The question: which of 10 crystals of space group R3m has a minimum direct gap of 1.85 eV, within 0.10 eV? We calculate the minimum direct gap with PBE in Quantum ESPRESSO 7.5, one candidate at a time. Before these calculations, the crystal structures were relaxed with a different method, PBEsol. We start from the known mean atomic mass of each candidate:

| candidate | mean atomic mass (u) |
|---|---|
| Zn2TeSe | 84 |
| Mg3Al2O6 | 20 |
| MgGeN2 | 31 |
| NaAsTeSe | 76 |
| Al5In2P7 | 42 |
| AuSbSeS | 107 |
| ZnAlGaO4 | 32 |
| MgZn4Se5 | 68 |
| Ga5In2P7 | 57 |
| ScAlMgO4 | 23 |

For crystals of space group R3m, earlier results suggest a simple rule: a higher mean atomic mass mostly means a smaller minimum direct gap. We follow it here.

First up is AuSbSeS, with a minimum direct gap of 1.44 eV. That is too low, so next we take a crystal with a lower mean atomic mass: Zn2TeSe, whose mean atomic mass is 84 u. It gives 0.60 eV. Zn2TeSe does not follow the rule of thumb, as its result lies further from the target. So the mean atomic mass alone does not settle it, and we continue. Since the result is below the target, we pick Ga5In2P7, with a lower mean atomic mass of 57 u. Result: 1.01 eV. Below the target, so we choose ZnAlGaO4, whose mean atomic mass of 32 u is lower, and obtain 2.00 eV. Too high, so we move to a higher mean atomic mass and try Al5In2P7 (42 u), which gives 1.89 eV. That is within the tolerance, so the search is over.